Selection from crystals that contain barium by mean nearest-neighbour distance

Calculations with MACE-MPA-0+D3(BJ) (MACE 0.3.16) were run on one candidate after the other to find which of 12 crystals that contain barium has a mean nearest-neighbour distance of 1.6756 Å, with a tolerance of 0.0200 Å.

Below, the candidates are listed together with their mean atomic mass, which is known beforehand.

| candidate | mean atomic mass (u) |
|---|---|
| Ba2MoSnP4O16 (C2/m) | 36.2 |
| BaCaHfSnO6 (I-4) | 57.1 |
| Ba2ScTaO6 (Pmm2) | 59.7 |
| Ba4TeSe3 (Pm-3m) | 114.2 |
| Ba2TaBiO6 (C2/m) | 76.1 |
| Ba2Zr6BCl17 (I4/m) | 55.2 |
| BaSrZr2O6 (I-42m) | 50.3 |
| Ba2LaRuO6 (P-1) | 61.1 |
| BaSrZrTiO6 (F-43m) | 46.0 |
| Ba2Ti3SnO9 (P4/mmm) | 45.4 |
| BaCaTiSnO6 (I-4) | 44.0 |
| BaHfAl2O6 (R32) | 46.6 |

The choice of candidates was guided by earlier results for crystals that contain barium, in which those with a higher mean atomic mass mostly show a larger mean nearest-neighbour distance.

1. For Ba2LaRuO6, the first candidate, the result is 2.1729 Å.
2. Too high. A crystal with a lower mean atomic mass is chosen, Ba2MoSnP4O16 (36.2 u), and gives 1.6852 Å.

Hence this crystal is the one being looked for, and no further candidates need to be examined.